Search among crystals of space group R-3m that contain phosphorus for a target density

To identify a crystal with a density of 12.8 g/cm³ (tolerance 0.2 g/cm³) among 10 crystals of space group R-3m that contain phosphorus, candidates were calculated sequentially with PBEsol in VASP.

The table below gives the mean atomic mass for each candidate.

| candidate | mean atomic mass (u) |
|---|---|
| CaP2C | 28.5 |
| K3Cu3P2 | 46.2 |
| Zr2PC | 56.4 |
| Na4HgP2 | 50.6 |
| Hg4P | 166.7 |
| Li4PbP2 | 42.4 |
| NaAg4P2 | 73.8 |
| K4PbP2 | 60.8 |
| Ce2AsP | 96.5 |
| Ca3P2O8 | 23.9 |

For crystals of space group R-3m that contain phosphorus, earlier results indicate that a higher mean atomic mass mostly goes with a higher density. The next candidate is chosen on this basis. Na4HgP2 is calculated first and gives 3.3 g/cm³. Too low. Moving to a higher mean atomic mass, the next run is Hg4P (mean atomic mass 166.7 u), with a result of 12.9 g/cm³. This is the required crystal. The search is complete after two runs.